Task: find the share of As replaced by N that brings the transverse speed of sound of Al2Ga3InAs6 (P31m) to 3.3 km/s (tolerance 0.1 km/s). Method: PET-MAD-S 1.6, program: UPET. The set of settings for which results can be obtained is limited to 33.3, 66.7, 83.3 and 100 %.

The first run, at 66.7 %, gives 3.6 km/s.

Too high. To find the direction, a second run follows at 83.3 %, with the result 4.0 km/s.

The value moved away from the target. Turning to the other side, to 33.3 %, gives 3.1 km/s.

The search ends without a match. The neighbouring settings 33.3 % and 66.7 % give results on either side of 3.3 km/s, and both lie outside the tolerance. The nearer of the two is 33.3 % (3.1 km/s). Linear interpolation places the target at about 47 %.